### Crystals of space group P6_3/mmc: selection by density

Among 9 crystals of space group P6_3/mmc, a crystal is sought whose density equals 6.3 g/cm³, within 0.3 g/cm³. Each candidate is calculated in turn with optB88-vdW in SIESTA.

The mean atomic mass is already known for every candidate and is listed below.

| candidate | mean atomic mass (u) |
|---|---|
| WTe2 | 146 |
| InAu2 | 170 |
| LiScO2 | 21 |
| YAgO2 | 57 |
| NaNbSe2 | 68 |
| NaNbO2 | 37 |
| HfCd2 | 134 |
| MoTe2 | 117 |
| RbScO2 | 41 |

Earlier results for crystals of space group P6_3/mmc show that those with a higher mean atomic mass mostly have a higher density, and this guides the choice. The first candidate is RbScO2, with a calculated density of 4.0 g/cm³. This is too low, so a crystal with a higher mean atomic mass comes next: NaNbSe2, whose mean atomic mass is 68 u. It gives 5.4 g/cm³. A higher mean atomic mass is needed after this low result, and MoTe2, at 117 u, is calculated next, giving 7.3 g/cm³. The search ended without a match. Based on the results gathered and the rule that guided the search, the wanted crystal was expected to have a mean atomic mass between 68 u and 117 u, yet none of the untried candidates fell within that range. The closest result was that of NaNbSe2, at 5.4 g/cm³.